We want to know at which strain along [110] under uniaxial stress the volume per atom of Mo (bcc) comes to 15.862 Å³, allowing a deviation of 0.006 Å³. Calculations with spline MEAM in LAMMPS 22 Jul 2025 give the answer. The runs can only be made at the following settings: -1, -0.5, 0, +0.5 and +1 %.

At +0.5 %, the first run gives a value of 15.919 Å³. We know that stretching a crystal usually gives it more volume. With the current value too high, this points to −0.5 % as the next setting, which gives 15.858 Å³. This meets the tolerance, and the search finishes.